## Which of the crystals of four elements had the wanted mean nearest-neighbour distance

To find which of 11 crystals of four elements reached a mean nearest-neighbour distance of 2.2020 Å, within 0.0300 Å, candidates were calculated singly with PBE in VASP. For each candidate, the mean atomic mass was known beforehand:

\begin{tabular}{lr}
\hline
candidate & mean atomic mass (u) \\
\hline
HfTaNb2N4 (C2/m) & 75.16 \\
KZrAuS3 (Cmcm) & 70.58 \\
Ga4Sb2AsP (Cm) & 78.54 \\
GaInAs2N4 (P3m1) & 48.80 \\
SrAl2PbO6 (R32) & 44.48 \\
BaZnBiF (P4/nmm) & 107.67 \\
TiTaAlCo (Pmmm) & 78.68 \\
Fe3CoAg4Pt4 (Pmm2) & 119.86 \\
La2ScInO6 (P4/mmm) & 53.36 \\
La3TiAl2O9 (P-3m1) & 44.17 \\
InAuIN (I2\_12\_12\_1) & 113.17 \\
\hline
\end{tabular}

Earlier results for crystals of four elements showed that those with a higher mean atomic mass mostly had a larger mean nearest-neighbour distance, and this guided the choice.

The calculation for InAuIN, the first candidate, gave 2.3280 Å. The value was too high, pointing to a lower mean atomic mass. The next candidate, BaZnBiF with 107.67 u, gave 2.7765 Å. With BaZnBiF, the result drifted away from the target, showing that the mean atomic mass was not the whole story. The search carried on. Since the value was above the target, GaInAs2N4 was tried next, with a lower mean atomic mass of 48.80 u. The result was 2.0181 Å. According to a linear estimate, the target corresponded to a mean atomic mass of about 63.08 u. The best match left was KZrAuS3, at 70.58 u, giving 2.6149 Å. A linear estimate from the last two results pointed to a mean atomic mass of roughly 55.51 u. The closest candidate left was La2ScInO6 (53.36 u), which gave 2.2168 Å. With that result, the search had found its crystal after five runs.